# The electron affinity of films that contain lead: picking a crystal that meets a target

We are looking for an electron affinity of 4.007 eV, within 0.040 eV, among 14 films that contain lead. The electron affinity is calculated for one crystal at a time, with LDA in GPAW. All crystal structures were first relaxed with PBE, and the calculations were then done on those structures.

We start from the band gap of the candidates, which earlier calculations provide:

| candidate | crystal structure | film | band gap (eV) |
|---|---|---|---|
| CdPbTeSe(11-20) | R3m | 4.4 Å | 1.942 |
| TiSnPb2O6(100) | I4/m | 11.4 Å | 1.935 |
| Pb2O3(010) | P2_1/c | 11.5 Å | 0.783 |
| Pb2TeSe(11-20) | R-3m | 4.5 Å | 1.308 |
| MgPbTeSe(11-20) | R3m | 8.5 Å | 1.498 |
| SnPbO2(110) | Imma | 7.9 Å | 1.362 |
| Si3Pb2C5(100) | C2 | 15.0 Å | 0.914 |
| Pb5Se3S2(110) | C2/m | 4.1 Å | 0.625 |
| PbSnS2(11-20) | R-3m | 8.4 Å | 1.034 |
| Pb2SeS(110) | P4mm | 18.4 Å | 0.869 |
| SnPb2SeS2(11-20) | P3m1 | 8.5 Å | 0.956 |
| PbS(110) | rock salt | 12.7 Å | 1.042 |
| SnPbSe2(100) | P4/nmm | 8.7 Å | 0.748 |
| PbF2(111) | fluorite | 3.5 Å | 3.357 |

For films that contain lead, earlier results show the band gap and the electron affinity mostly moving in opposite directions, so a larger band gap suggests a smaller electron affinity. That guides our choice.

Starting with Pb2SeS(110), we get 3.955 eV. Since the result is too low, SnPbSe2(100) comes next. Its band gap of 0.748 eV is smaller. The calculation gives 3.998 eV. This crystal meets the target, and we have found it after two runs.